Which of the crystals that contain indium meets a set formation energy

Which of 8 crystals that contain indium has a formation energy of -0.456 eV/atom, within 0.020 eV/atom? To answer this, MS2 calculations in VASP were run for one candidate at a time. Known values of the mean atomic mass for the candidates were as follows.

```
candidate	mean atomic mass (u)
InAlN2 (R3m)	42.5
LiIn2Ru (Heusler)	84.4
ScInN2 (R3m)	46.9
AlInAsN (R3m)	57.7
InAu6Sn (Fm-3m)	176.9
AlIn3Sb4 (P-43m)	107.3
Al3InP3N (Pmm2)	37.8
In2Pt (antifluorite)	141.6
```

The choice of candidates followed a trend seen in earlier results for crystals that contain indium: where the mean atomic mass was higher, the formation energy was mostly higher as well.

First, InAlN2 was calculated. Its formation energy came out as -0.632 eV/atom. The result lay below the target. The next candidate, LiIn2Ru, had a higher mean atomic mass (84.4 u) and gave -0.198 eV/atom. The last two results, joined by a straight line, pointed to a mean atomic mass of about 59.5 u. Among the remaining crystals, AlInAsN was closest at 57.7 u, giving -0.447 eV/atom. This was the crystal sought, and the search for -0.456 eV/atom ended after three runs.